**Selecting from crystals that contain selenium a crystal with a wanted density**

Exercise: which of 11 crystals that contain selenium has a density of 5.13 g/cm³, within 0.10 g/cm³? The density is calculated with LDA in VASP, one candidate at a time. The candidates, with their known mean atomic mass:

| candidate | structure | mean atomic mass (u) |
|---|---|---|
| Li4Fe4TeSe3S4 | P3m1 | 46.5 |
| MgZn3Cd2Se6 | P31m | 76.6 |
| HfWSe2S2 | P-6m2 | 97.4 |
| Al2SeS | P3m1 | 41.2 |
| Zn4TeSe3 | Cm | 78.3 |
| NaTlSe2 | R-3m | 96.3 |
| YInAg2Se4 | I-4 | 91.9 |
| Zn3Cd2Se2S3 | R3m | 67.5 |
| MgCd2Se3 | Cc | 81.0 |
| TaNbW2Se8 | Cmmm | 106.1 |
| GeBi2Te2Se2 | I-4m2 | 129.1 |

Earlier results for crystals that contain selenium show mean atomic mass and density mostly rising together: a higher mean atomic mass, a higher density. The next candidate is chosen accordingly. First, HfWSe2S2. Its density comes out as 8.10 g/cm³. This is too high, so a crystal with a lower mean atomic mass comes next: Li4Fe4TeSe3S4, with a mean atomic mass of 46.5 u. It gives 4.41 g/cm³. The result is below the target, so we move to a higher mean atomic mass and take Zn3Cd2Se2S3, at 67.5 u. Result: 5.10 g/cm³. This crystal meets the tolerance and ends the search.